Out of 12 crystals of space group C2, which one has a volume per atom of 17.371 Å³ within 0.500 Å³? Candidates are calculated one at a time with SevenNet-0 in SevenNet to answer this.

Each candidate comes with a known mean atomic mass, listed here.

```
candidate,mean atomic mass (u)
Mg10GeBi,43.72
Zn2Sn2SbAs2P,83.84
HfSi4Ge2SnO16,33.78
LuYSi2O7,39.28
LaLuTa2O8,66.98
Zr3Si3N8,33.57
Ge2SnO6,40.00
Al2GaAg3Se6,76.76
K6TaNbSe16,73.83
TiGe2O6,32.12
Sc4N3F3,27.88
Ni2Pt2RhRu,118.59
```

Earlier results for crystals of space group C2 show that those with a higher mean atomic mass mostly have a larger volume per atom, which helps guide the choice of the next candidate.

Starting with Mg10GeBi, the calculation gives 22.898 Å³. Being too high, this calls for a candidate with a mean atomic mass that is lower. Sc4N3F3, at 27.88 u, gives 12.999 Å³. A straight line through the last two results puts the target at a mean atomic mass of about 34.88 u. Of the remaining candidates, HfSi4Ge2SnO16 comes closest at 33.78 u, and it gives 17.138 Å³. Since this meets the target value 17.371 Å³, the search is finished.